Which pressure brings the minimum direct gap of Al2SiO5 (P-1) to 6.993 eV, within 0.010 eV, can be answered with r2SCAN calculations in VASP 6.6.1, and that is what was done here. The calculations can only be done at 0, 1.5, 3 and 4.5 GPa, not at values in between.

The first run, at 0 GPa, gives 6.752 eV. The first run used the setting at the very end of the range, and its result was too low, so the search continued with the settings on the only side left, beginning with 1.5 GPa. It gave 6.835 eV. From a straight line through the last two runs, the target should be met at around 4.4 GPa. The closest setting is 4.5 GPa, and it gives 6.996 eV. This is close enough to the target of 6.993 eV, and the search ends after three runs.